**Finding the pressure that gives ZrTiS4 (P-3m1) the wanted density**

We look for the pressure at which ZrTiS4 (P-3m1) has a density of 3.60 g/cm³, within 0.01 g/cm³, and run rVV10 calculations in VASP to find it. We pick the answer from 0, 0.5, 1, 1.5 and 2 GPa, because those are the only settings we can run.

We start at 0 GPa and get 3.47 g/cm³. So far the result is too low. We know that pressure raises the density, so the next run uses 1 GPa and gives 3.56 g/cm³.

From the last two runs, a linear estimate gives about 1.44 GPa. The nearest setting we can use is 1.5 GPa, and it gives 3.60 g/cm³. With this result inside the tolerance, the search is complete.